The volume per atom of Zn2TeSe (P-4m2) as a function of biaxial strain in the (100) plane

At which biaxial strain in the (100) plane does the volume per atom of Zn2TeSe (P-4m2) reach 25.40 Å³, within 0.02 Å³? This is answered here by calculations with PBEsol in Quantum ESPRESSO. For reference, the available settings are -0.5, 0, +0.5 and +1 %, and no others.

We begin at 0 %, which gives 25.07 Å³. A value that is too low calls for a change of setting, and stretching a crystal usually gives it more volume. The next choice is +0.5 %, with a result of 25.22 Å³. The last two points define a straight line that meets the target at about +1.10 %. At +1 %, the closest available setting, the value is 25.39 Å³. The result meets the target within the tolerance, which ends the search after three runs.